I tried to determine the pressure at which Ni3AgSn2Sb (Cm) reaches a lattice parameter a of 11.79 Å, allowing a deviation of 0.03 Å. All runs were done with r2SCAN in VASP 6.6.1. The settings available to me were 0, 4, 8, 12 and 16 GPa, and no others.

At 0 GPa, where I began, the value came out as 12.11 Å. Because pressure usually shortens the lattice parameters, and my value was too high, I tried 4 GPa next and obtained 11.94 Å. A straight line through the last two runs reaches the target at about 7.5 GPa. The nearest setting I could use was 8 GPa, and it gave 11.80 Å. The run at 8 GPa gave 11.80 Å, which is close enough to 11.79 Å. In total I needed three runs.